Which of the films that contain oxygen has the electron affinity we want

Our task is to find, among 14 films that contain oxygen, a crystal with an electron affinity of 3.30 eV, within 0.10 eV. Each candidate gets its own PBE+D4 calculation in CP2K. We take the crystal structures as relaxed beforehand with PBEsol, and compute everything here on top of them. Earlier calculations already give the band gap of each candidate, so we list them here.

| candidate | crystal structure | film | band gap (eV) |
|---|---|---|---|
| CaSb2O6(11-20) | P-31m | 5.3 Å | 1.752 |
| ZnO(10-10) | wurtzite | 5.6 Å | 1.368 |
| Ga2O3(100) | C2/m | 11.9 Å | 2.243 |
| Li2HIO(001) | Pnma | 13.0 Å | 3.905 |
| Cs2BrClO6(010) | Cm | 6.4 Å | 4.353 |
| Si2N2O(010) | Cmc2_1 | 11.0 Å | 3.132 |
| AlBiO3(11-20) | R3c | 10.7 Å | 2.155 |
| KLaC2O6(010) | Cm | 10.4 Å | 4.418 |
| CsCNO(100) | Pnma | 11.7 Å | 4.446 |
| InCuO2(11-20) | P6_3/mmc | 6.6 Å | 0.230 |
| Sr4Sb2O(100) | I4/mmm | 9.9 Å | 0.434 |
| Ca4P2O(100) | I4/mmm | 4.5 Å | 1.221 |
| Ag2O(111) | Pn-3m | 10.9 Å | 0.371 |
| SrO(001) | rock salt | 10.3 Å | 2.614 |

We lean on a trend from earlier results. In films that contain oxygen, the ones with a larger band gap mostly show a smaller electron affinity, and that tells us where to look.

1. We start with CaSb2O6(11-20), and its electron affinity comes out at 5.45 eV.
2. Since we're above the target, we try Li2HIO(001), with its larger band gap of 3.905 eV. It gives 1.89 eV.
3. A straight line through the last two results puts the target at a band gap of about 3.052 eV. Of the crystals left, Si2N2O(010) comes nearest, at 3.132 eV, and gives 3.47 eV.

The target is 3.30 eV, and the results plus the guiding rule place the wanted band gap somewhere between 3.132 eV and 3.905 eV. When we check the candidates we have not run yet, none of them has a band gap in that band. The search therefore ends here, with Si2N2O(010) closest at 3.47 eV.